The question for Si3Sn3N8 (Pm) is this: at which strain along [001] under uniaxial stress does its band gap come to 3.09 eV, within 0.01 eV? Calculations with HSE06 in VASP 6.6.1 will tell us. We should keep in mind that runs are possible only at -1.6, -0.8, 0, +0.8 and +1.6 %.

Our first run is made at +1.6 % and returns 2.93 eV. The first run was made at one end of the range of settings, and its value came out too low. Only settings on one side of it are left to try, so we turn next to +0.8 %, which gives 2.98 eV. A linear estimate from the last two runs places the target near -0.96 %. The nearest setting we can use is -0.8 %, and there the calculation gives 3.06 eV. If we draw a straight line through the last two results, it meets the target at roughly -1.40 %. We therefore run at -1.6 %, the closest setting available, and obtain 3.09 eV. Since this is within the tolerance of the target, the search ends at this point.